## Choosing a crystal with a set Young's modulus from a group of crystals that contain lead

The question was which of 12 crystals that contain lead would reach a Young's modulus of 77.49 GPa, to within 8.00 GPa. To answer it, the Young's modulus was calculated for one candidate after another with PBE, using the unnamed plane-wave code. From earlier calculations, the volume per atom of every candidate was already known. These values are listed below.

```
candidate,structure,volume per atom (Å³)
YTaPb2O6,Amm2,16.20
GePb4Te2Se3,Cm,31.28
WPb2,P6_422,22.77
Cs2Pb2IBr5,I4/mmm,44.71
PbSO4,Pmn2_1,15.81
Pb3Te2S,P-3m1,32.43
PbS,rock salt,27.12
Si3PbC4,P3m1,12.33
SnPb2Te2Se,P-3m1,32.75
Pb6Te2SeS3,C2/m,30.21
PbTiO3,cubic perovskite,12.48
ZrTi2Pb3O9,P-3m1,13.35
```

For crystals that contain lead, earlier results had shown that a larger volume per atom mostly went with a lower Young's modulus. The next candidate was chosen with this in mind.

The first candidate was Si3PbC4, with a calculated Young's modulus of 303.92 GPa. Since the result was above the target, I moved to a larger volume per atom and took Cs2Pb2IBr5 (44.71 Å³). This gave 20.25 GPa. To bring the value up, a candidate with a smaller volume per atom was needed. The choice was Pb3Te2S, at 32.43 Å³, and its result was 62.45 GPa. A linear estimate based on the last two results gave a volume per atom of about 28.05 Å³. The closest remaining candidate, PbS at 27.12 Å³, gave 76.31 GPa. This crystal was therefore the one sought, found after four runs.